### Biaxial strain in the (001) plane required for a target mean nearest-neighbour distance of Ta3NbC4 (Pm-3m)

At which biaxial strain in the (001) plane does the mean nearest-neighbour distance of Ta3NbC4 (Pm-3m) reach 2.219 Å, within 0.001 Å? Calculations with PBE in the unnamed plane-wave code answer this. Settings other than 0, +0.8, +1.6 and +2.4 % are not available.

The first run, at 0 %, gives 2.239 Å.

The first run used an extreme setting and gave a value that is too high, which leaves settings on one side only. The next is +0.8 %, giving 2.228 Å.

A straight line through the last two runs reaches the target at about +1.45 %. The nearest available setting, +1.6 %, gives 2.219 Å.

The result is within the tolerance, so the search stops here, after three runs.

All runs described above, in order of execution:

```
strain (%)	mean nearest-neighbour distance (Å)
0	2.239
0.8	2.228
1.6	2.219
```